From a set of 13 films that contain tantalum, a crystal with a surface energy of 0.681 J/m², allowing a deviation of 0.100 J/m², is to be found. Each candidate is calculated individually in the unnamed code at the r2SCAN+rVV10 level.

The mean nearest-neighbour distance of each candidate, known from earlier calculations, is listed below.

```
candidate         crystal structure    film  mean nearest-neighbour distance (Å)
TaInO4(001)                    P2/c  10.3 Å                               1.9346
Zr2TaSiC4(11-20)               P3m1   8.5 Å                               2.0042
SrTa2O6(10-11)                P-31m  10.4 Å                               1.9663
LiTaO3(11-20)                   R3c   7.8 Å                               1.8964
YTaO4(110)                     C2/c   9.5 Å                               1.9530
LaTaO4(010)                    P2/c  17.0 Å                               1.9861
Ta2Ni3(110)                  P4/nmm   4.4 Å                               2.4087
TaVO5(010)                   P2_1/m   3.7 Å                               1.7511
Ta3WMo2(110)                 P4/mmm   4.5 Å                               2.6585
TaGaO4(010)                    P2/c  11.2 Å                               1.8935
TaWMo(100)                     I4mm   4.8 Å                               2.5853
TaWC(11-20)                    P3m1   6.1 Å                               2.0880
Hf2TaSi2(100)                P4/mbm  10.2 Å                               2.5737
```

Candidates are selected using a trend found in earlier results for films that contain tantalum: those with a larger mean nearest-neighbour distance mostly have a higher surface energy. As the first candidate, YTaO4(110) is calculated, and its surface energy comes out as 1.446 J/m². The last result exceeds the target. A candidate with a smaller mean nearest-neighbour distance is therefore calculated: TaGaO4(010) (1.8935 Å), which yields 1.694 J/m². The result for TaGaO4(010) moved away from the target, contrary to the rule of thumb, which shows that the mean nearest-neighbour distance is not the only factor. The search is continued. A smaller mean nearest-neighbour distance is sought in the next candidate because the last result lies above the target. This leads to TaVO5(010), with 1.7511 Å, which gives 0.717 J/m². The target is thereby met within the tolerance, and this crystal is taken as the one looked for.